At which biaxial strain in the (0001) plane does the mean nearest-neighbour distance of Zn3Cd2S5 (R3m) come to 2.3646 Å, within 0.0010 Å? This is found out here by a series of calculations with PBEsol, carried out in VASP. It should be kept in mind that runs are possible at 0, +1.2, +2.4 and +3.6 % and at no other settings.

The first run is made at 0 %, and a value of 2.3577 Å is obtained. So far the result is too low. It is known that stretching a crystal usually moves its atoms apart. Accordingly, +2.4 % is tried next, and 2.3722 Å is obtained. By a linear estimate through the last two points, about +1.1 % would be needed. The run is therefore made at +1.2 %, the nearest available setting, and gives 2.3650 Å. The required accuracy has been reached, and the search is finished with three runs.